### A screen of crystals that contain gallium for a chosen elastic constant C33

The task is to find, among 11 crystals that contain gallium, a crystal whose elastic constant C33 is 259.17 GPa, within 10.00 GPa. Each candidate is calculated in turn with PBEsol as implemented in the unnamed code. The table below lists the volume per atom of the candidates, as obtained in earlier calculations.

| candidate | volume per atom (Å³) |
|---|---|
| ScGa2InO6 (R3) | 10.9 |
| LiGaSnS4 (I-4) | 22.8 |
| YTiGa (P4/nmm) | 20.9 |
| AlGaPN (R3m) | 15.2 |
| AlGa2In2As5 (R3m) | 24.9 |
| AlGa4N5 (R3m) | 11.2 |
| GaAlSb2 (I-42d) | 28.9 |
| Al2GaB3N6 (P3m1) | 8.3 |
| GaIr3Ge2 (P6/mmm) | 16.8 |
| GaIn3N4 (R3m) | 14.5 |
| LuGaO3 (P6_3cm) | 11.8 |

The choice of the next candidate follows a tendency seen in earlier results for crystals that contain gallium, where a larger volume per atom mostly goes with a lower elastic constant C33.

We start with GaAlSb2, which gives 80.93 GPa. Since the result is too low, the next candidate should have a smaller volume per atom. We choose LiGaSnS4, with 22.8 Å³, and obtain 46.49 GPa. The calculation for LiGaSnS4 does not follow the rule of thumb, since the result moves away from the target. Other factors besides the volume per atom matter, so we continue. With the result below the target, we continue with AlGaPN, whose volume per atom is smaller at 15.2 Å³. It gives 255.15 GPa. This crystal is therefore the one that was sought, and the search ends after three runs.